The task was to find, by calculation with PBEsol in the unnamed plane-wave code, the share of Ca replaced by Sr at which CaGaGeH (P3m1) has a lattice parameter a of 4.197 Å within 0.005 Å. Keep in mind that we can run it at 0, 33.3, 66.7 and 100 %, and at no other setting.

The first setting tried was 33.3 %, and it gave 4.133 Å. This is below the target, but a single run doesn't show which way to move. A second run at 66.7 % gave 4.165 Å. That is an improvement, but not yet enough, so the next setting was 100 %, further in the same direction. It gave 4.198 Å. That meets the target within the tolerance, so there was no need to go further. In all, the search used three runs.